# Progress on finding the share of Zr replaced by Sn that gives Ba2SrZr3O9 (P-3m1) the wanted density

Our aim was to locate the share of Zr replaced by Sn at which Ba2SrZr3O9 (P-3m1) has a density of 6.3 g/cm³, allowing a deviation of 0.1 g/cm³, and we did this through a series of rigid-ion Morse calculations in LAMMPS. Our runs are restricted to 0, 33.3, 66.7 and 100 %, which means any answer must come from among these points.

The search opened with a run at 66.7 %, which gave 6.5 g/cm³.

That was higher than wanted, but one run could not show which way to go, so we probed at 0 % as well and found 5.9 g/cm³.

A linear estimate from the latest two points places the target at roughly 44 %, and the run at the nearest setting, 33.3 %, returned 6.2 g/cm³.

This lies within the tolerance, so the search ended here after three runs.